# Data on ZrHf2CN2 (C2): volume per atom versus biaxial strain in the (001) plane

The search described below seeks the biaxial strain in the (001) plane at which ZrHf2CN2 (C2) has a volume per atom of 11.726 Å³, within 0.040 Å³, with every run done with PBE in VASP. Runs are available at -2.4, -1.2, 0, +1.2 and +2.4 % and at no other settings, which means the setting in question can only be one of these.

The first run, at −1.2 %, gives 11.935 Å³.

It is known that stretching a crystal usually gives it more volume. With the current value too high, this pointed the search toward −2.4 %, and the run there gave 11.744 Å³. This satisfies the tolerance, and the search is complete.